This memo reports a search among 12 crystals that contain antimony for one with a density of states near the Fermi level of 0.55 states/eV per atom, to within 0.01 states/eV per atom. Candidates are calculated one after another with r2SCAN using the unnamed plane-wave code.

For each candidate, the mean nearest-neighbour distance is already known from earlier calculations:

| candidate | structure | mean nearest-neighbour distance (Å) |
|---|---|---|
| LiLa2NiSb4 | P-4m2 | 2.918 |
| Ni4CuSn2Sb | I4/mmm | 2.496 |
| Pb3Sb | Pmmm | 3.491 |
| Ga2SbN | R3m | 2.148 |
| GaAlSb2 | C222 | 2.811 |
| Ag3Sb | P-3m1 | 2.909 |
| Cu3SbS4 | I-42m | 2.307 |
| InNiSb | half-Heusler | 2.692 |
| La2RuSbO6 | Fm-3m | 2.170 |
| BSbN2 | R3m | 1.729 |
| Zn2CdSb2 | P-3m1 | 2.796 |
| CuSnSb | Pmn2_1 | 2.593 |

For crystals that contain antimony, earlier results link a larger mean nearest-neighbour distance to a higher density of states near the Fermi level in most cases. The choice of candidates follows that trend.

Starting with BSbN2 gives a density of states near the Fermi level of 0.22 states/eV per atom. Too low. Moving to a larger mean nearest-neighbour distance, the next candidate is GaAlSb2 (2.811 Å), which gives 0.34 states/eV per atom. Since the result falls short, Pb3Sb is chosen for its larger mean nearest-neighbour distance of 3.491 Å. Result: 0.55 states/eV per atom. Target of 0.55 states/eV per atom met. This crystal is the one the search was after.